Among 9 crystals that contain indium, the task is to find one with a minimum direct gap of 3.192 eV, within 0.060 eV. The minimum direct gap is calculated with r2SCAN in VASP 6.6.1, one candidate at a time. All calculations used structures that had been relaxed beforehand with PBEsol.

The table below lists the mean atomic mass of each candidate, which is already known.

```
candidate            mean atomic mass (u)
Y2Sc3InN6 (P3m1)                     42.6
In2BP3 (I-4m2)                       55.6
GaIn2AsP2 (I-4m2)                    72.7
Ga3InCu4O8 (P-3m1)                   44.1
LiInO2 (I4_1/amd)                    38.4
YScInN3 (C2/m)                       48.5
YSc3Ga3In2N9 (P31m)                  43.8
AlGaInAs3 (Imm2)                     72.7
In2Au2S3O3 (C2)                      76.8
```

Earlier results for crystals that contain indium show that those with a higher mean atomic mass mostly have a smaller minimum direct gap. This guides the choice of candidates.

Starting with YScInN3, the calculated minimum direct gap is 1.950 eV.

That is too low. A candidate with a lower mean atomic mass is needed, so LiInO2 (38.4 u) comes next and gives 3.206 eV.

That value is close enough to 3.192 eV, so this crystal is the one sought, found after two runs.